**Tuning the mean nearest-neighbour distance of Al3As2P (P3m1) by strain along [11-20] under uniaxial stress**

At which strain along [11-20] under uniaxial stress does the mean nearest-neighbour distance of Al3As2P (P3m1) reach 2.3917 Å, within 0.0008 Å? We answered this with calculations using GFN1-xTB in tblite. Calculations are available only at -3, -2, -1 and 0 %, so the answer is limited to these settings.

The first run, at -1 %, gives 2.3896 Å. It is known that stretching a crystal usually moves its atoms apart. As the value so far is too low, the search turned to 0 %, where the result was 2.3934 Å. None of the available settings gives a result within the tolerance of the target. The target, 2.3917 Å, sits between the results at the adjacent settings -1 % and 0 %. The closer one is 0 %, at 2.3934 Å, and linear interpolation places the target at roughly -0.4 %.